Exercise: screening crystals that contain lithium for a chosen maximum zone-centre phonon frequency without LO shift

Which of 11 crystals that contain lithium has a maximum zone-centre phonon frequency without LO shift of 654.25 cm⁻¹, within 20.00 cm⁻¹? I calculate the maximum zone-centre phonon frequency without LO shift with PBE in VASP, one candidate at a time. Before starting, I list the volume per atom of the candidates, which earlier calculations have already provided.

```
candidate  structure  volume per atom (Å³)
LiAgCl2         P3m1                24.283
CsLiTa2O6       Amm2                13.680
Li2GaPd        F-43m                14.183
LiBiO3          R-3c                12.430
Li8HfO6          R-3                 8.988
Li2HCl        P4/mbm                13.976
Li3Pt          Fm-3m                13.960
Li2SnF6        P-31m                11.285
Li2AlPb       P4/mmm                19.126
LiInF4          R-3m                12.160
Li2NbAsO6        R-3                 9.871
```

To pick candidates, I rely on what earlier results show for crystals that contain lithium: those with a larger volume per atom mostly have a lower maximum zone-centre phonon frequency without LO shift.

I start with Li3Pt. The calculation gives 403.22 cm⁻¹. Too low. The next candidate should have a smaller volume per atom, so I pick Li8HfO6 (8.988 Å³), which gives 662.55 cm⁻¹. So this crystal is the one I wanted, and I stop here.